Finding the biaxial strain in the (001) plane at which Ba2YCu3O7 (Pmmm) reaches a target density

I search for the biaxial strain in the (001) plane that brings the density of Ba2YCu3O7 (Pmmm) to 6.498 g/cm³ ± 0.008 g/cm³, calculating with PET-MAD-S 1.6 in UPET. I can run calculations only at the following settings: -1, -0.5, 0, +0.5 and +1 %.

The first run, at 0 %, gives 6.427 g/cm³. So far the result is too low. Because stretching a crystal usually lowers its density, the next run used -1 %. It gives 6.501 g/cm³. This result lies within the tolerance of the target, and I stop after two runs.